Controlling the volume per atom of Si7Ge4Sn (Cm) with the biaxial strain in the (010) plane: a worked exercise

Problem: at which biaxial strain in the (010) plane does the volume per atom of Si7Ge4Sn (Cm) reach 20.8 Å³, within 0.1 Å³? We answer this with calculations using LDA in SIESTA. Only the settings -3, -2, -1 and 0 % are available for the calculations.

At 0 %, the calculation gives 21.7 Å³. We have a value that is too high. It is known that stretching a crystal usually gives it more volume. That points the search toward -1 %. With -1 % we obtain 21.4 Å³. We draw a straight line through the last two results. It meets the target near -3.0 %. We run at -3 %, the closest setting, and get 20.8 Å³. The tolerance is met. The search took three runs.